### Reaching a chosen minimum direct gap in Al4TeSeS2 (P3m1) by adjusting pressure

At which pressure does the minimum direct gap of Al4TeSeS2 (P3m1) reach 0.979 eV, within 0.007 eV? To answer this, calculations with rVV10 in VASP are run at several settings. In answering it, we can draw only on calculations at 0, 1.5, 3 and 6 GPa, the settings at which runs are possible.

The first run, at 0 GPa, gives 0.944 eV.

The first run already used a setting at one end of the available range, and its value came out too low. Only settings on one side of it are therefore left to try, so the search moves on to 1.5 GPa, which gives 0.977 eV. With this result inside the tolerance, the search stops, having taken two runs in total.